It was to be determined at which biaxial strain in the (0001) plane the density of VB2 (P6/mmm) comes to 5.57 g/cm³ within 0.01 g/cm³. Calculations were performed with CP2K at the LDA level. For this search, computations are limited to the settings -2.4, -1.6, -0.8 and 0 %.

The search was started at 0 %. The result was 5.37 g/cm³. A value that is too low has been obtained up to this point. Since stretching a crystal usually lowers its density, the setting -1.6 % is selected next, and the result is 5.50 g/cm³. A linear estimate from the two most recent runs gives about -2.46 %. Since -2.4 % is the nearest available setting, it was used. The result was 5.57 g/cm³. This lies within the tolerance, and the search is ended.

The following table lists every run in the sequence in which it was carried out.

| strain (%) | density (g/cm³) |
|---|---|
| 0 | 5.37 |
| -1.6 | 5.50 |
| -2.4 | 5.57 |